The target is an effective electron mass of 0.37 mₑ, with a tolerance of 0.01 mₑ, and the candidates are 11 crystals that contain cadmium. Their effective electron mass is calculated one by one with PBE in VASP.

The following table collects the band gap of every candidate, taken from earlier calculations.

```
candidate            band gap (eV)
MgCd3Se4 (P-43m)              0.98
Zn3CdSe4 (Amm2)               0.81
MgIn4CdS8 (F-43m)             1.36
Zn3CdTe3S (Pmm2)              0.51
Zn3CdSe2S2 (Pm)               0.84
Mg3Cd3Se4S2 (Cm)              1.49
Mg8ZnCdO10 (P2/m)             2.70
ZnCd2Te3 (Cm)                 0.60
Lu2CdS4 (spinel)              1.22
Ba3Ta2CdO9 (P-3m1)            3.50
Cd3Pb3Te4Se2 (P3m1)           0.60
```

For crystals that contain cadmium, it is known from earlier results that the band gap and the effective electron mass mostly rise together: those with a larger band gap tend to have a larger effective electron mass. This served as a guide in choosing.

The search begins with MgIn4CdS8, for which the calculation gives 0.13 mₑ. Since the result lies below the target, the next candidate should have a larger band gap. This is Mg8ZnCdO10, with 2.70 eV, and its calculation gives 0.38 mₑ. The result agrees with the target of 0.37 mₑ within the tolerance, and the search among the crystals ends here.